The aim was to find which of 12 crystals that contain arsenic had a band gap of 0.79 eV, within 0.04 eV. The band gap was calculated with PBEsol+D3 in GPAW, one candidate at a time. The crystal structures had been relaxed beforehand with r2SCAN.

The candidates and their known values of mean atomic mass were as follows.

```json
[
  {"candidate": "Hg2GeSnAs4", "structure": "I-4", "mean atomic mass (u)": 111.53},
  {"candidate": "Al2GaAs3", "structure": "P3m1", "mean atomic mass (u)": 58.08},
  {"candidate": "Ga3AlAs4", "structure": "Cm", "mean atomic mass (u)": 66.98},
  {"candidate": "AlGaIn4As6", "structure": "Cm", "mean atomic mass (u)": 83.79},
  {"candidate": "Al2GaCd3As3Se3", "structure": "Cm", "mean atomic mass (u)": 76.88},
  {"candidate": "BeCdSnPbAs4", "structure": "I-4", "mean atomic mass (u)": 93.38},
  {"candidate": "AlIn3AsP3", "structure": "P3m1", "mean atomic mass (u)": 67.41},
  {"candidate": "Al3BAsP3", "structure": "Pmm2", "mean atomic mass (u)": 32.45},
  {"candidate": "Ga6As5N", "structure": "P31m", "mean atomic mass (u)": 67.25},
  {"candidate": "CdAs2", "structure": "I4_122", "mean atomic mass (u)": 87.42},
  {"candidate": "In2CuAsTe2", "structure": "I-4m2", "mean atomic mass (u)": 103.88},
  {"candidate": "Al3SbAs2", "structure": "C222_1", "mean atomic mass (u)": 58.76}
]
```

Since earlier results for crystals that contain arsenic had mostly paired a higher mean atomic mass with a smaller band gap, this relation was used to pick the next candidate. Calculation began with Al2GaCd3As3Se3, whose band gap came out at 0.73 eV. The value lay below the target. Ga6As5N, with a lower mean atomic mass of 67.25 u, was calculated next and gave 0.00 eV. With Ga6As5N, the result went the wrong way despite the rule of thumb, which showed that the mean atomic mass alone did not settle the matter. The search was continued. A result that low called for a lower mean atomic mass. The next candidate, Al3BAsP3, with a mean atomic mass of 32.45 u, gave 0.78 eV. This crystal met the tolerance, and the search stopped after three runs.